A search over the biaxial strain in the (0001) plane for a given mean nearest-neighbour distance of LiBiO3 (R-3c)

The exercise asked at which biaxial strain in the (0001) plane the mean nearest-neighbour distance of LiBiO3 (R-3c) reached 1.9135 Å, within 0.0030 Å. Calculations with SevenNet-l3i5 in SevenNet were used to answer it. Calculations were limited to the settings -3, -2, -1 and 0 %.

At 0 %, the first calculation gave 1.9735 Å.

Given a value that was too high, and given that stretching a crystal usually moves its atoms apart, the search moved to -2 %. The calculation returned 1.9325 Å.

A straight line through the last two runs reached the target at about -2.9 %. The nearest available setting was -3 %, which gave 1.9126 Å.

The value was within the tolerance of the target, which ended the search.